For SiO2 (P4_12_12), which strain along [110] under uniaxial stress brings the volume per atom to 15.71 Å³, within 0.03 Å³? We calculate it with PBE, using VASP 6.6.1. Only -2, -1, 0, +1 and +2 % are possible settings for a run here.

At 0 % the result is 15.36 Å³. The value so far is too low. Since stretching a crystal usually gives it more volume, the next setting to try is +1 %, and it gives 15.53 Å³. A linear estimate through the last two runs points to about +2.1 %. We run the nearest setting, +2 %, and obtain 15.71 Å³. The result matches 15.71 Å³ within the tolerance, which ends the search after three runs.

For reference, the table collects all runs from above in the order they were carried out.

```
strain (%),volume per atom (Å³)
0,15.36
1,15.53
2,15.71
```